Calculations with HSE06 in the unnamed plane-wave code are used to find which of 12 crystals of space group C2/m that contain oxygen has a minimum direct gap of 5.19 eV, within 0.20 eV. They are made for one candidate at a time. The structures used here are not relaxed with the present method but had been relaxed earlier with r2SCAN.

The mean atomic mass is already known for all candidates. It is listed in the following table.

| candidate | mean atomic mass (u) |
|---|---|
| Na3Y2ScO6 | 32.31 |
| Mg2GeSnO6 | 33.59 |
| ZrTiO4 | 33.85 |
| Sb4PIO4 | 70.89 |
| NbInO4 | 45.29 |
| Y2ScAu3O6 | 75.81 |
| Lu2Si2O7 | 47.10 |
| Sc2O3 | 27.58 |
| SnO2 | 50.24 |
| HfSn3O8 | 55.22 |
| GaIn2Cu3O6 | 48.83 |
| ScIn2Cu3O6 | 46.77 |

Among crystals of space group C2/m that contain oxygen, a higher mean atomic mass has mostly gone together with a smaller minimum direct gap in earlier results, and the search makes use of this. The search starts with Sc2O3. Its minimum direct gap is 5.71 eV. Since the value is too high, the next candidate is Na3Y2ScO6, with a higher mean atomic mass of 32.31 u. Its result is 6.17 eV. With Na3Y2ScO6 the value moved the wrong way. The mean atomic mass guides the search, but it does not decide everything, and we carry on. To bring the value down, we move to a higher mean atomic mass and take NbInO4, at 45.29 u. The calculation gives 5.38 eV. Its result lies within the tolerance of the target, so this is the crystal sought, found after three runs.